Finding the biaxial strain in the (001) plane that gives TaNbRu2 (P4/mmm) a chosen density of states near the Fermi level

We want to find the biaxial strain in the (001) plane at which TaNbRu2 (P4/mmm) has a density of states near the Fermi level of 0.884 states/eV per atom, give or take 0.004 states/eV per atom. To get there we run PBE calculations in FLEUR MaX-R8.1. Before any of this, the structures had already been relaxed with PBEsol. The list of possible settings is short: -1.6, -0.8, 0, +0.8 and +1.6 %. Nothing outside that list can be run.

We begin at 0 %, which gives 0.871 states/eV per atom.

Too low so far, and one run doesn't tell us the direction. We try -0.8 % next and get 0.858 states/eV per atom.

From the last two runs, a linear estimate says about +0.80 %. We go to +0.8 %, as close as we can get, and the result is 0.882 states/eV per atom.

Close enough, so no further runs are needed.